15 crystals that contain germanium are candidates. Target maximum zone-centre phonon frequency without LO shift: 200 cm⁻¹, within 20 cm⁻¹. Each is calculated in turn with SevenNet-l3i5 in SevenNet 0.13.0. The table gives the volume per atom of each candidate, taken from earlier calculations.

| candidate | structure | volume per atom (Å³) |
|---|---|---|
| CeNi2SiGe | I4mm | 16.1 |
| Ge3Sn3N8 | R-3m | 12.0 |
| VSiGe | Fdd2 | 13.8 |
| VGeSn | Fdd2 | 17.8 |
| Ge3Sn | P-3m1 | 26.7 |
| SiGe2SnO8 | P2 | 9.8 |
| Si14GeSn | P-4m2 | 21.4 |
| Pt2SiGe | Pmn2_1 | 16.2 |
| ZrSi5Ge6 | C2 | 22.9 |
| YGeSbS4 | I-4m2 | 23.4 |
| W2Si3Ge | Amm2 | 14.1 |
| HfPd4Ge | P-6m2 | 16.2 |
| SiGe5 | P2/m | 23.1 |
| Si3GeSn2 | I-4m2 | 25.8 |
| Ni4PtGe | P-6m2 | 12.3 |

For crystals that contain germanium, earlier results link a larger volume per atom mostly to a lower maximum zone-centre phonon frequency without LO shift, which guides the next choice.

First candidate: ZrSi5Ge6, maximum zone-centre phonon frequency without LO shift 361 cm⁻¹.

To bring the result down, Si3GeSn2 was tried, having a larger volume per atom of 25.8 Å³. It gives 325 cm⁻¹.

The result is too high, so Ge3Sn follows, its volume per atom larger at 26.7 Å³. Result 219 cm⁻¹.

It is within tolerance, so this is the crystal sought.